We determine the biaxial strain in the (010) plane for which the density of states near the Fermi level of MnFeNiPt (Pmmm) comes to 1.266 states/eV per atom, within 0.007 states/eV per atom, by a sequence of calculations with PBE in SIESTA 5.4.2. The crystal structures had previously been relaxed with PBEsol. At settings other than -1.5, 0, +1.5 and +3 %, no runs could be done.

At 0 %, the first calculation yields 1.169 states/eV per atom.

The result falls short of the target, and one run alone does not show which way the setting should change. A second run at +1.5 % gives 1.220 states/eV per atom.

A linear estimate from the last two results places the target near +2.9 %. The run is made at +3 %, the closest available setting, and yields 1.262 states/eV per atom.

The result therefore agrees with the target of 1.266 states/eV per atom within the tolerance, and no further run is needed.